Sought: a crystal among 11 crystals of space group P-4m2 whose minimum direct gap is 2.4 eV, within 0.1 eV. The minimum direct gap is obtained with HSE06 in VASP, for one candidate at a time. The crystal structures had been relaxed with PBE before these calculations.

The following table gives the known mean atomic mass of each candidate.

| candidate | mean atomic mass (u) |
|---|---|
| AlInP2 | 50.9 |
| Be2TeS | 44.4 |
| Ba2PbP2 | 108.8 |
| ZrHfO4 | 55.6 |
| Al2SbAs | 62.7 |
| Hf3SnS8 | 75.9 |
| In2SbP | 95.6 |
| Cs2Sn2Br3Cl3 | 84.9 |
| In4AsP3 | 78.4 |
| HgCdTe2 | 142.1 |
| SiPbC2 | 64.8 |

A trend known from earlier results for crystals of space group P-4m2 was used: a higher mean atomic mass mostly goes with a smaller minimum direct gap. For the first candidate, Hf3SnS8, a value of 0.2 eV is found. With the result too low, AlInP2 is taken next, as its mean atomic mass of 50.9 u is lower. It gives 2.4 eV. The target of 2.4 eV is matched within the tolerance by this crystal, and the search was closed after two runs.